# Screening chlorine-doped crystals for a target change in volume per atom

This memo tracks a search over 11 chlorine-doped crystals. Target change in volume per atom: 2.217 %, within 0.200 %. Runs use PBEsol in the unnamed plane-wave code, one crystal at a time.

The table lists the distance to the site's neighbours for each candidate, from earlier calculations.

```
candidate    crystal structure                      defect  mean distance to neighbours (Å)
LaCuO3                    R-3c  Cl-doped, cell of 40 atoms                           2.1552
NaLiNb2O6                   R3  Cl-doped, cell of 40 atoms                           2.3730
PdS                     P4_2/m  Cl-doped, cell of 32 atoms                           2.4059
KNaTa2O6                P4/mmm  Cl-doped, cell of 40 atoms                           2.3939
InAs               zinc blende  Cl-doped, cell of 32 atoms                           2.8451
NaCu7O4                   C2/m  Cl-doped, cell of 24 atoms                           2.4056
ZnHgS2                  P6_3mc  Cl-doped, cell of 32 atoms                           2.7512
Ag2HgGeTe3S                 Cm  Cl-doped, cell of 32 atoms                           2.6115
GeO2                  P4_2/mnm  Cl-doped, cell of 24 atoms                           2.2837
ZnWO4                     P2/c  Cl-doped, cell of 24 atoms                           2.2779
CdCuAgSnSe4                I-4  Cl-doped, cell of 40 atoms                           2.6851
```

For chlorine-doped crystals, earlier results show a trend: those with a larger distance to the site's neighbours mostly have a smaller change in volume per atom. The search uses this.

1. First candidate: Cl-doped NaCu7O4. Its change in volume per atom is 0.779 %.
2. The result is below target. We move to a smaller distance to the site's neighbours and pick Cl-doped ZnWO4 (2.2779 Å). Result: 6.585 %.
3. The last two results, on a straight line, point to a distance to the site's neighbours of about 2.3740 Å. Cl-doped NaLiNb2O6 (2.3730 Å) is nearest and gives 3.623 %.
4. Above target. Next candidate: Cl-doped KNaTa2O6, whose distance to the site's neighbours is larger at 2.3939 Å. Result: 2.080 %.

The target was 2.217 %. This crystal meets it, so the search stops.